We look for a crystal with an ionisation energy of 5.333 eV, allowing 0.100 eV. There are 11 candidates, all films that contain aluminium. The calculations use PBEsol in SIESTA 5.4.2, one candidate at a time. The geometries used here were relaxed with another method, PBE. We already have the band gap of each candidate from earlier calculations. They are listed below.

```
candidate          crystal structure                    film  band gap (eV)
AlGaO3(11-20)                    R-3                   7.4 Å          2.126
Al6Sb2AsP3(100)                   C2                  18.4 Å          0.685
Al5As2P3(100)                      –  8 Å, As at the surface          1.279
Al3InSb2P2(010)                   Cm                   8.4 Å          1.078
AlGa2Sb3(11-20)                 P3m1                   8.8 Å          0.764
YSc2AlN4(010)                   C2/m                   8.0 Å          0.890
Sc2AlInN4(010)                  C2/m                   7.9 Å          0.628
ScAl3O6(10-10)                 P-3m1                   5.4 Å          3.025
Al3B2As3P2(11-20)                R3m                   7.5 Å          0.812
AlBN2(010)                        Cm                   5.4 Å          2.152
AlIn4SbP4(010)                    Cm                   6.3 Å          0.579
```

Earlier results for films that contain aluminium help here. In these, the ionisation energy is mostly higher when the band gap is larger. The calculation for Sc2AlInN4(010) comes first. It gives an ionisation energy of 3.905 eV. The result is below the target. We pick a crystal with a larger band gap. This is AlGaO3(11-20), at 2.126 eV. It gives 7.066 eV. From the last two results, a straight line points to a band gap near 1.305 eV. Al5As2P3(100) is nearest among the rest, at 1.279 eV. It gives 5.459 eV. A linear estimate from the last two results gives a band gap of about 1.213 eV. The closest remaining candidate is Al3InSb2P2(010) (1.078 eV). Its result is 5.071 eV. Result: no crystal found. The runs so far and the search rule place the band gap between 1.078 eV and 1.279 eV. No untried candidate lies in that range. The closest value came from Al5As2P3(100), with 5.459 eV.